In this exercise I search 11 germanium-doped crystals for a substitution energy of 1.35 eV, within 0.09 eV, calculating one candidate at a time with PBE in VASP. For each candidate, the change in volume per atom is known from earlier work, and I collect the values in the following table.

| candidate | crystal structure | defect | change in volume (%) |
|---|---|---|---|
| ScGaInN3 | P3m1 | Ge-doped, cell of 24 atoms | 0.9 |
| AlGa3P4 | Amm2 | Ge-doped, cell of 32 atoms | 0.9 |
| Ga5AsP4 | I-4 | Ge-doped, cell of 40 atoms | 0.1 |
| La2AlGaO6 | R-3 | Ge-doped, cell of 40 atoms | 1.4 |
| Cu4SbAs | P4mm | Ge-doped, cell of 24 atoms | -0.2 |
| Al7As6P | Imm2 | Ge-doped, cell of 28 atoms | 0.8 |
| InCuO2 | R-3m | Ge-doped, cell of 28 atoms | -2.0 |
| AlGa2SbAs2 | Cm | Ge-doped, cell of 36 atoms | -1.3 |
| AlInCdO4 | R3m | Ge-doped, cell of 28 atoms | 1.7 |
| InAgO2 | P6_3/mmc | Ge-doped, cell of 32 atoms | -1.7 |
| ZrHfAl4C5 | R3m | Ge-doped, cell of 33 atoms | 0.0 |

For germanium-doped crystals, a larger change in volume per atom has mostly gone with a higher substitution energy in earlier results, and this guides my choice. The first candidate is Ge-doped Al7As6P, and its substitution energy comes out as 1.68 eV. This is too high, so I take a crystal with a smaller change in volume per atom next: Ge-doped Ga5AsP4, whose change in volume per atom is 0.1 %. It gives 1.43 eV. So this crystal is the one I wanted, and I stop here.